The effective hole mass of GaInSe2 (P-6m2) as a function of biaxial strain in the (0001) plane

Using r2SCAN+D3(BJ) in VASP 6.6.1, we search for the biaxial strain in the (0001) plane that gives GaInSe2 (P-6m2) an effective hole mass of 0.275 mₑ, within a tolerance of 0.005 mₑ. Keep in mind that the runs are limited to -1.6, -0.8, 0, +0.8 and +1.6 %.

Our first calculation is at −1.6 %, and it gives 0.349 mₑ. We started at the edge of the range and landed too high. From here the search can only go one way, so we try 0 %. This gives 0.303 mₑ. A linear estimate from the last two points puts the target near +0.97 %, so we run at +0.8 %, the closest setting, and get 0.278 mₑ. With 0.278 mₑ at +0.8 %, we have reached the target of 0.275 mₑ after three runs.

Putting it all together, the runs appear below in the sequence they were carried out.

```
strain (%)  hole mass (mₑ)
−1.6                 0.349
0                    0.303
0.8                  0.278
```